# Search over strain along [1-100] under uniaxial stress for a target mean nearest-neighbour distance of WMo3SeS7 (P3m1)

The aim is to find the strain along [1-100] under uniaxial stress at which WMo3SeS7 (P3m1) has a mean nearest-neighbour distance of 2.389 Å to within 0.002 Å. Each run is a PBE+D3(BJ) calculation in VASP 6.6.1. No settings other than -4.5, -3, -1.5 and 0 % can be run.

We start at -4.5 % and obtain 2.378 Å. The search moves to -3 %, because the value is too low and stretching a crystal usually moves its atoms apart. The result there is 2.389 Å. With the result this close to 2.389 Å, within the tolerance, no further runs are needed. The search took two runs.